# Targeting a given minimum direct gap within crystals that contain gallium

Which of 12 crystals that contain gallium reaches a minimum direct gap of 2.895 eV, to within 0.090 eV? Candidates are calculated in turn with LDA in SIESTA 5.4.2. The calculations rest on structures relaxed earlier with r2SCAN. The search can draw on the mean atomic mass, which is known for every candidate:

```
candidate   structure  mean atomic mass (u)
AlGa2InO6          Cm                 37.72
Ga5InP6          P3m1                 54.11
GaAlN2             Cm                 31.18
Al2GaAs3         P3m1                 58.08
AlGa2BN4           Pm                 29.16
SrGa2Se4         Cccm                 77.56
Al2Ga2SnO8       C2/m                 33.85
Al2GaInN4         I-4                 36.82
AlGa3O6            R3                 33.21
AlGaIn2O6          Cm                 42.23
ScAlGa2N4          Pm                 33.43
GaHO2          Pmn2_1                 25.68
```

Earlier results for crystals that contain gallium show that those with a higher mean atomic mass mostly have a smaller minimum direct gap, and this guides the choice of candidates.

Calculation starts with Al2GaInN4, whose minimum direct gap comes out at 2.291 eV. Since the result falls short of the target, the next choice is GaHO2, whose mean atomic mass of 25.68 u is lower. It yields 3.276 eV. The last two results, taken along a straight line, suggest a mean atomic mass of roughly 29.99 u. Among the candidates left, AlGa2BN4 with 29.16 u is the closest match and gives 3.107 eV. From a linear estimate, the target should correspond to a mean atomic mass of about 33.53 u. Next is ScAlGa2N4, whose mean atomic mass of 33.43 u is nearest to that, giving 2.853 eV. With this result the crystal sought is found, and no further candidates are examined.